# Finding the biaxial strain in the (001) plane that gives VWN2 (Pmm2) a chosen volume per atom

Sought: the biaxial strain in the (001) plane at which VWN2 (Pmm2) has a volume per atom of 9.38 Å³, within 0.02 Å³. Calculations with PBEsol in VASP 6.6.1. The available settings are limited to 0, +0.8, +1.6 and +2.4 %.

First run at 0 % gives 9.27 Å³.

The value so far is too low. Since stretching a crystal usually gives it more volume, the next setting is +1.6 %, which gives 9.49 Å³.

By a straight line through the last two runs, the target lies at about +0.80 %. Run at +0.8 %, the nearest available: 9.38 Å³.

That matches 9.38 Å³ within tolerance, and the search stops here, after three runs.